Finding the biaxial strain in the (001) plane at which Fe7Ni (C2/m) reached the density of states near the Fermi level we wanted

We used CP2K 2026.2 with PBE to work out which biaxial strain in the (001) plane gave Fe7Ni (C2/m) a density of states near the Fermi level of 0.982 states/eV per atom, allowing 0.003 states/eV per atom either way. We did not relax the structures in these runs. That had been done beforehand with LDA. Only the settings -2, -1, 0, +1 and +2 % are admissible for the calculations.

At −2 %, the starting point, the calculation gave 0.990 states/eV per atom. That first run, at the outermost setting, gave a value that was too high. Nothing lay past it, so we went the other way to −1 %, and the result was 0.983 states/eV per atom. That landed within the tolerance, which ended the search.